Runs with r2SCAN in VASP are used to pin down the biaxial strain in the (001) plane at which the density of states near the Fermi level of Cr3GaN (Pm-3m) equals 0.873 states/eV per atom, to within 0.004 states/eV per atom. For reference, the available settings are -3.6, -2.4, -1.2 and 0 %, and no others.

We begin at 0 %, which gives 0.927 states/eV per atom. As the opening run used the end-most setting and the result was too high, the search can only go one way from here. −2.4 % gave 0.873 states/eV per atom. This meets the target of 0.873 states/eV per atom to within the tolerance, and the search ends.